The uniaxial stress of Ca3Ga2Cl2O5 (I4/mmm) as a function of strain along [110] under uniaxial stress

The question is which strain along [110] under uniaxial stress gives Ca3Ga2Cl2O5 (I4/mmm) a uniaxial stress of 3.724 GPa, within 0.400 GPa. Runs at several settings with SevenNet-0+D3(BJ) in SevenNet 0.13.0 answer it. For reference, the available settings are -2, -1, +1 and +2 %, and no others.

A first run is made at -2 %. The result is -3.913 GPa. The value so far is too low. Since more stretching needs more tensile stress, the next run moves to +1 %, which gives 1.856 GPa.

A linear estimate from the last two runs puts the target near +2.0 %. The closest setting that can be used is +2 %, and it gives 3.720 GPa. The value is now close enough to 3.724 GPa, and the search ends after three runs.

The table below lists every run described above, in the order in which they were made.

```
strain (%)  uniaxial stress (GPa)
-2                         -3.913
1                           1.856
2                           3.720
```